The aim was a mean nearest-neighbour distance of 2.3770 Å for Al3Ga2InP6 (Cm), with a tolerance of 0.0050 Å, reached by varying the share of P replaced by As. All runs were done in MACE at the MACE-MPA-0+D3(BJ) level. Runs were available for 0, 33.3, 66.7, 83.3 and 100 %, and only for these.

A first run was made at 100 %. It gave 2.4665 Å. The first run used a setting at one end of the range and gave a value that was too high. The search therefore moved to the only side left and tried 83.3 %, which gave 2.4285 Å. A straight line through the last two runs reached the target at about 61 %. The nearest available setting was 66.7 %, which gave 2.4080 Å. Taking a straight line through the previous two runs, the target lay at about 42 %. 33.3 % was the nearest setting available and gave 2.3891 Å. A linear estimate from the last two runs put the target at about 12 %. The run was made at 0 %, the closest setting available, and gave 2.3736 Å. This lay close enough to 2.3770 Å, and the search was ended after five runs.